We look for the biaxial strain in the (10-10) plane that brings the volume per atom of ScFeGe (P-62m) to 15.904 Å³, allowing a tolerance of 0.020 Å³. The calculations use PET-OMat-S in UPET. Calculations are available only at -1, -0.5, 0, +0.5 and +1 %, so the answer has to be one of these settings.

The search opens with a run at 0 %, which gives 15.995 Å³. Because stretching a crystal usually gives it more volume and the current value is too high, the search moves to −1 %. The result there is 15.790 Å³.

A linear estimate based on the last two results gives about −0.44 %. The closest setting available is −0.5 %, and there the result is 15.891 Å³. The result is therefore acceptable and no further runs are needed.

For reference, the table below gathers all the runs, in the order in which they were made.

| strain (%) | volume per atom (Å³) |
|---|---|
| 0 | 15.995 |
| −1 | 15.790 |
| −0.5 | 15.891 |